Aim: a crystal among 12 crystals that contain selenium with a density of 4.989 g/cm³, within 0.100 g/cm³. Method: rev-vdW-DF2 in VASP 6.6.1, one candidate at a time. Known beforehand is the mean atomic mass of each candidate, as listed here:

```
candidate    structure  mean atomic mass (u)
Ge7SnSe5S3          Pm                 69.88
ZnGeSeS           Amm2                 62.26
CuSe2O5           C2/c                 37.69
HfPtSe2S2           Cm                 99.27
MoSn3Te2Se6         Pm                 98.43
Ta2NbReSe8        P3m1                106.07
Ge4Se7S           P3m1                 72.95
Ge2SeS3           P3m1                 53.40
Al2TeSe            R3m                 65.13
Hf2PtSe2S4       P-3m1                 93.14
GaSb3Te2Se4         Cm                100.61
MgSe2        CdI2 type                 60.75
```

I guide the choice by a trend seen in earlier results for crystals that contain selenium: those with a higher mean atomic mass mostly have a higher density.

The first candidate is Ge4Se7S, which gives 5.365 g/cm³. The value is above the target. I move to Ge7SnSe5S3, whose mean atomic mass is lower (69.88 u), and obtain 5.058 g/cm³. That matches the target of 4.989 g/cm³ within the tolerance, and I stop after two runs.